The aim here is to find the pressure at which the density of LuWAs3 (R-3c) reaches 9.648 g/cm³, within 0.040 g/cm³. This is done with calculations using PET-OMAD-S in UPET 0.3.1. No settings other than 0, 2, 4 and 8 GPa can be used in the calculations.

The first run, at 0 GPa, gives 9.475 g/cm³. At this stage the value is too low. Since pressure raises the density, the search moved to 4 GPa, and the calculation there gave 9.826 g/cm³. A straight line through the last two runs reaches the target at about 2.0 GPa. The nearest setting available is 2 GPa, which gives 9.640 g/cm³. This result is close enough to the target of 9.648 g/cm³, and the search stops after three runs.

For reference, the runs described so far are summarised below in the order in which they were done.

```
pressure (GPa)  density (g/cm³)
0                         9.475
4                         9.826
2                         9.640
```